This search seeks the pressure at which the density of La3Si2 (P4/mbm) equals 6.08 g/cm³ within 0.02 g/cm³, computed with LDA in Quantum ESPRESSO 7.5. The accessible settings are restricted to 0, 1, 2, 3 and 4 GPa.

The run at 0 GPa returns 6.01 g/cm³. The value is too low. Since pressure raises the density, the next setting is 1 GPa, which gives 6.09 g/cm³. The result lies within tolerance, so the search stops after two runs.